Search for a target elastic constant C44 among crystals of space group Fd-3m

Calculations with PET-MAD-S 1.6 in UPET 0.3.1 are used to identify, among 10 crystals of space group Fd-3m, a crystal with an elastic constant C44 of 73.9 GPa, within 1.0 GPa. Candidates are taken one at a time.

The table below lists the volume per atom of each candidate as obtained in earlier calculations.

```
candidate  volume per atom (Å³)
CsW2N6                    17.70
Zn3O4                     10.54
TiS2                      19.60
SnSe2                     27.03
V2Pb2O7                   12.22
LiAl                      15.89
In3Te4                    34.36
LiCd                      18.53
SnS2                      23.58
Al3S4                     18.20
```

Previous results for crystals of space group Fd-3m show volume per atom and elastic constant C44 varying in opposite directions in most cases, those with a larger volume per atom having a lower elastic constant C44. This was used to direct the search.

1. LiAl is calculated first and gives 58.6 GPa.
2. The result lies below the target, so Zn3O4, whose volume per atom is smaller at 10.54 Å³, is calculated next. It yields 73.6 GPa.

Its value lies within the tolerance, and it is thus the crystal sought.